### Finding the biaxial strain in the (0001) plane that gives VSi2 (P6_222) a chosen density

The question is at which biaxial strain in the (0001) plane the density of VSi2 (P6_222) reaches 4.50 g/cm³, within 0.01 g/cm³. Calculations with PBEsol in GPAW are used to answer it. Runs can be carried out at 0, +1, +2 and +3 %, and at no other setting.

Starting at 0 %, the calculation returns 4.73 g/cm³. The value so far is too high. It is known that stretching a crystal usually lowers its density. The next run therefore uses +1 %, which gives 4.65 g/cm³. A straight line through the last two runs reaches the target at about +2.9 %. The nearest available setting is +3 %, which gives 4.50 g/cm³. This lies within the tolerance of the target, and the search ends.